Finding the biaxial strain in the (001) plane that gives ZnCd2S3 (I-4m2) the wanted mean nearest-neighbour distance

I looked for the biaxial strain in the (001) plane at which ZnCd2S3 (I-4m2) has a mean nearest-neighbour distance of 2.4618 Å, allowing 0.0020 Å either way, using PBE in VASP. Runs are possible only at the following settings: -3, -1.5, 0, +1.5 and +3 %.

I began at 0 %, which gave 2.4721 Å.

It is known that stretching a crystal usually moves its atoms apart. As the value was too high, the next run used -3 %, and the result was 2.4541 Å.

The last two runs, joined by a straight line, suggest about -1.7 %. At -1.5 %, the nearest setting available, the result was 2.4630 Å.

With this result the target is met within the tolerance, after three runs.